Among 16 films that contain strontium, we looked for a density of states near the Fermi level of 0.82 states/eV per atom, within 0.02 states/eV per atom. The density of states near the Fermi level was computed with r2SCAN in VASP 6.6.1 for one candidate at a time.

Earlier calculations provide the mean nearest-neighbour distance for all candidates. The table lists them.

\begin{tabular}{lrrr}
\hline
candidate & crystal structure & film & mean nearest-neighbour distance (Å) \\
\hline
SrZrPI(11-20) & R3m & 6.1 Å & 2.777 \\
SrSnP(110) & P4/nmm & 9.2 Å & 2.649 \\
SrPd2Ge2(100) & I4/mmm & 6.5 Å & 2.623 \\
SrPd2BiP(110) & I4mm & 6.6 Å & 2.576 \\
SrAuSi3(100) & I4mm & 6.6 Å & 2.646 \\
SrSi2(110) & I4\_1/amd & 14.0 Å & 2.605 \\
Sr2VO4(001) & I4/mmm & 12.6 Å & 2.115 \\
SrAl4(100) & I4/mmm & 8.8 Å & 2.801 \\
SrAl2GaAs(11-20) & P3m1 & 6.4 Å & 2.657 \\
SrCu2Sb2(100) & P4/nmm & 9.1 Å & 2.731 \\
SrHfSb2(11-20) & R-3m & 6.3 Å & 2.956 \\
SrAlSi(11-20) & P-6m2 & 8.5 Å & 2.731 \\
SrHf5(110) & P2/m & 8.3 Å & 2.966 \\
SrCd(110) & CsCl type & 16.9 Å & 3.429 \\
Sr2CuO4(001) & I4/mmm & 12.2 Å & 2.096 \\
SrPd2As2(100) & I4/mmm & 8.7 Å & 2.612 \\
\hline
\end{tabular}

Among films that contain strontium, a larger mean nearest-neighbour distance mostly goes with a higher density of states near the Fermi level, according to earlier results. This trend guided the search. For Sr2CuO4(001), the first candidate, the density of states near the Fermi level is 0.41 states/eV per atom. The result falls short of the target. SrPd2BiP(110), with its larger mean nearest-neighbour distance of 2.576 Å, gives 0.37 states/eV per atom. With SrPd2BiP(110), the value moved away from the target. The mean nearest-neighbour distance is therefore not all that matters, and we continued the search. To raise the result, we chose SrHf5(110), whose mean nearest-neighbour distance is larger (2.966 Å). This gives 1.24 states/eV per atom. A straight line through the last two results puts the target at a mean nearest-neighbour distance of about 2.778 Å. Of the remaining candidates, SrZrPI(11-20) comes nearest (2.777 Å). It gives 0.62 states/eV per atom. A linear estimate places the target near a mean nearest-neighbour distance of 2.838 Å. The closest remaining candidate is SrAl4(100), with 2.801 Å, which gives 0.38 states/eV per atom. SrAl4(100) does not follow the rule of thumb, since its result lies further from the target. The mean nearest-neighbour distance is not the only factor. To raise the result, we chose SrHfSb2(11-20), whose mean nearest-neighbour distance is larger (2.956 Å). This gives 0.84 states/eV per atom. The result lies within the tolerance. This crystal is the one sought for a target of 0.82 states/eV per atom, found after six runs.